**Crystals that contain europium screened by net spin moment per atom**

This search looked among 10 crystals that contain europium for one with a net spin moment per atom of 1.52 μB, within 0.20 μB. Candidates were calculated one after another using PBE+U in VASP. The volume per atom of each candidate was known from earlier calculations and is listed below.

```
candidate  structure  volume per atom (Å³)
Eu3Hf2S7        Cccm                  25.2
Eu2Re3B6        C2/c                  12.5
Eu2MgSi2B       Fddd                  22.1
SrEu9Si6        I4/m                  30.5
Eu2Ag2Pb    P4_2/mnm                  29.2
EuBiClO2        Cmcm                  20.7
Eu3Ir3Sb4      I-43d                  25.1
Eu4AlTl        F-43m                  36.4
Eu2LuGe3        Fddd                  26.1
EuTiO3        I4/mcm                  12.2
```

In earlier results for crystals that contain europium, those with a larger volume per atom mostly also had a larger net spin moment per atom, and this trend guided the search.

1. The first calculation, for Eu2LuGe3, gave a net spin moment per atom of 2.38 μB.
2. Being too high, this pointed to a crystal with a smaller volume per atom. The choice was Eu2MgSi2B, with 22.1 Å³, and it gave 2.39 μB.
3. The result for Eu2MgSi2B moved away from the target, against the rule of thumb, so the volume per atom was not all that mattered. The search continued. To bring the value down, a smaller volume per atom was needed. EuBiClO2, with a volume per atom of 20.7 Å³, came next and gave 1.40 μB.

The value was within the tolerance, so this crystal was taken as the result of the search.